### Matching a chosen minimum direct gap within crystals of space group I4_1/amd

Aim: among 9 crystals of space group I4_1/amd, find one with a minimum direct gap of 5.7 eV, within 0.2 eV. Candidates are calculated one by one with HSE06 in VASP. Geometries come from an earlier relaxation with r2SCAN.

The table lists the mean atomic mass of each candidate, which is already known.

```
candidate,mean atomic mass (u)
LiInO2,38.44
LiAlO2,16.48
BaAu2O2,112.65
YInN2,57.94
HfSiO4,45.10
BSbO4,32.76
BaLi2O2,36.64
CdFe2O4,41.16
YVS4,44.68
```

In earlier results for crystals of space group I4_1/amd, the minimum direct gap was mostly smaller where the mean atomic mass was higher. This rule, limited to crystals of space group I4_1/amd, informs the selection. Starting with YVS4, the result is 1.5 eV. That is too low, so next comes a crystal with a lower mean atomic mass: LiAlO2, at 16.48 u. It gives 8.4 eV. Joining the last two points with a straight line gives a mean atomic mass near 27.51 u. BSbO4, with 32.76 u, is nearest among the rest and gives 3.5 eV. Nothing suitable turned up in three runs. The guiding rule, applied to the results to date, places the mean atomic mass between 16.48 u and 32.76 u. No untested candidate lies in that interval. The closest value was that of BSbO4, at 3.5 eV.